Here we search for the share of Se replaced by S that gives HgSe (wurtzite) a transverse speed of sound of 1.514 km/s, within 0.010 km/s. Each run is a calculation with Stillinger-Weber in LAMMPS. The available settings are 0, 25, 50, 75 and 100 %, and runs can only be done at these values.

The first run, at 25 %, gives 1.568 km/s. We are above the target, and one run is not enough to know the direction. So the next run is at 50 %, and it gives 1.631 km/s. If we draw a straight line through the last two results, it hits the target at about 4 %. We run the nearest available setting, 0 %, and get 1.511 km/s. That is close enough to the target of 1.514 km/s, so the search stops here after three runs.